At which thickness of a film with (111) faces does Al3Ni (Cu3Au type) attain a work function of 4.075 eV, within 0.008 eV? PBEsol calculations in GPAW address this. All structures had previously been relaxed at the PBE level. The accessible settings are limited to 6.7, 8.9, 11.1 and 13.3 Å.

Initially, at 6.7 Å, the value is 4.235 eV. Starting from the outermost setting produced a result that was too high. This leaves one side of the range, and 8.9 Å is tried next, giving 4.205 eV. Still short of the target after a step in the right direction, the search continues at 11.1 Å, yielding 4.145 eV. Further along, at 13.3 Å, the result is 4.078 eV. Agreement with the target of 4.075 eV is within the tolerance, which concludes the search after four runs.